Among 15 crystals of space group I-4m2, one with a formation energy of -2.8958 eV/atom is sought. The tolerance is 0.1000 eV/atom. Candidates are calculated one after the other with PBE in CP2K 2026.2. Each candidate already has a calculated mean nearest-neighbour distance. The values are as follows.

```
candidate    mean nearest-neighbour distance (Å)
Ga3Sb2P                                    2.569
LuNbSi2O8                                  1.727
Mg3Cd2O5                                   2.082
ZrSi4Ge5                                   2.456
PbBi2Te2S2                                 2.965
TiSnSe4                                    2.580
ScGaGeS4                                   2.527
W4BO                                       2.168
YTi2TaO8                                   1.875
Sn4Pb                                      2.912
ZnHg2S3                                    2.491
HfWO4                                      2.015
Sc2GeSe4                                   2.689
Ni3Pt3Si2Ge                                2.402
NbSiO4                                     1.836
```

Among crystals of space group I-4m2, a larger mean nearest-neighbour distance mostly goes with a higher formation energy. Earlier results show this. The choice of candidate follows from it.

Ni3Pt3Si2Ge is calculated first. Its formation energy is -0.4519 eV/atom. The result is above the target. So a crystal with a smaller mean nearest-neighbour distance comes next: LuNbSi2O8, at 1.727 Å. It yields -2.8268 eV/atom. The match is found. The search ends here, after two runs.